Selection of a crystal from sheets that contain zirconium by its ionisation energy

We screen 13 sheets that contain zirconium for an ionisation energy of 6.38 eV, allowing 0.05 eV, with sequential LDA calculations in SIESTA 5.4.2. All calculations use structures that we first relax with PBE+D3(BJ). For each candidate, the band gap is known from earlier calculations, as the following table shows.

| candidate | form | band gap (eV) |
|---|---|---|
| Zr2TiSnN4Cl4 | single layer | 1.285 |
| ZrHf3Se8 | single layer | 0.405 |
| Zr2HfTiS8 | single layer | 0.665 |
| ZrHfSnSe6 | 2 layers | 0.238 |
| ZrTi2SnS8 | single layer | 0.236 |
| ZrHfSeS5 | single layer | 0.762 |
| ZrHf4S10 | single layer | 0.990 |
| ZrHfSe4 | 2 layers | 0.268 |
| ZrS2 | single layer | 0.948 |
| ZrMo2O8 | single layer | 3.118 |
| ZrSnSe3S | single layer | 0.700 |
| ZrSe3 | single layer | 0.219 |
| ZrSe2 | 5 layers | 0.156 |

We select candidates using earlier results for sheets that contain zirconium, in which a larger band gap mostly accompanies a higher ionisation energy.

1. The first candidate is ZrMo2O8, whose ionisation energy comes out at 8.91 eV.
2. This is too high, so we turn to a crystal with a smaller band gap: ZrHfSeS5, with a band gap of 0.762 eV, gives 5.83 eV.
3. A straight line through the last two results puts the target at a band gap of about 1.183 eV. Of the remaining candidates, Zr2TiSnN4Cl4 comes closest (1.285 eV) and gives 6.82 eV.
4. From a straight line through the two most recent results, the target corresponds to a band gap of about 1.053 eV. The closest remaining crystal is ZrHf4S10 (0.990 eV), with a result of 6.41 eV.

With this result inside the tolerance, the search identifies this crystal and concludes after four runs.